The density of Ga2In6Te3Se5 (Pm) as we varied the biaxial strain in the (001) plane

The question was at which biaxial strain in the (001) plane the density of Ga2In6Te3Se5 (Pm) would reach 5.586 g/cm³, within 0.020 g/cm³, and we answered it with MACE-MPA-0+D3(BJ) calculations in MACE. Only the settings -2, -1, 0, +1 and +2 % are admissible for the calculations.

The first run, at 0 %, gave 5.467 g/cm³. At this point the value was too low. We knew that stretching a crystal usually lowers its density, so we moved to -1 %, which gave 5.546 g/cm³. The last change helped but fell short, so the next run went further, at -2 %, and gave 5.628 g/cm³. So the search ended without a setting that hit 5.586 g/cm³. The results for -2 % and -1 % sat on either side of it, and no setting lay between those two. Neither was within the tolerance. The nearer was -1 %, giving 5.546 g/cm³. By linear interpolation the target would have been reached at about -1.5 %.

Here are all the runs we just went through, in the order we did them.

```
strain (%)  density (g/cm³)
0                     5.467
-1                    5.546
-2                    5.628
```